Adjusting the number of layers to bring WS2 (P6_3/mmc) to a target ionisation energy

WS2 (P6_3/mmc): which number of layers gives an ionisation energy of 5.933 eV, to within 0.030 eV? Calculations with r2SCAN+rVV10 in VASP should answer this. These calculations use geometries relaxed earlier with r2SCAN+D3(BJ). Only 1, 2, 3 and 4 layers can be run, and nothing else is available.

At 4 layers the result is 5.314 eV. A value below the target at the end of the range leaves only one direction open. The run with 2 layers comes next and gives 5.495 eV. Moving on in the same direction to 1 layer, since the last step fell short, gives 5.923 eV. That meets the target of 5.933 eV within tolerance. No further runs needed.